For AlAs (zinc blende), we search for the share of As replaced by N at which the longitudinal speed of sound equals 10.422 km/s within 0.200 km/s. All runs use PBEsol in VASP. The set of possible settings consists of 0, 25, 75 and 100 % and nothing in between.

We start at 0 % and obtain 5.815 km/s. The run at the extreme setting returns a value below the target. This leaves settings on one side only, and the next candidate there is 25 %. It yields 6.314 km/s. The last step went the right way but not far enough, so we go on to 100 %. It gives 10.556 km/s. This matches the target 10.422 km/s within the tolerance, so no further run is needed. The search uses three runs. Interpolating between the runs, exactly 10.422 km/s would occur at about 97.6 %.